Which of these 13 crystals that contain indium has a formation energy of -0.443 eV/atom? We accept anything within 0.090 eV/atom and check candidates one by one with r2SCAN calculations in the unnamed code. We start from what earlier calculations tell us about the mean nearest-neighbour distance of each candidate:

```
candidate,structure,mean nearest-neighbour distance (Å)
GaIn3As2P2,P-4m2,2.5328
InNi2As,Pmn2_1,2.4110
MnIn2F4,I4/mmm,2.2525
In2SbAs,R3m,2.7087
InNiAu2,I-4m2,2.8421
InBi,CsCl type,3.3546
Al3InO6,R-3,1.8877
Al2In2BAs5,R3m,2.3854
InAu3O2,Cmme,2.0805
Ga2In4As3P3,Cm,2.4768
Sc4Al2GaInN8,P2/m,2.1485
InBi,NiAs type,3.1441
Sc4GaInN6,Pm,2.2092
```

For crystals that contain indium, earlier results suggest that a larger mean nearest-neighbour distance mostly goes with a higher formation energy. That tells us which candidate to try. Starting with InBi (CsCl type), the formation energy is 0.110 eV/atom. The result exceeds the target, so a smaller mean nearest-neighbour distance is needed. InBi (NiAs type) has 3.1441 Å and gives 0.049 eV/atom. The result exceeds the target. The next choice, In2SbAs, has a smaller mean nearest-neighbour distance of 2.7087 Å and gives -0.292 eV/atom. If we draw a straight line through the last two points, the target sits near a mean nearest-neighbour distance of 2.5159 Å. The nearest remaining candidate is GaIn3As2P2, at 2.5328 Å, which gives -0.386 eV/atom. So this crystal is the one we wanted, and we are done.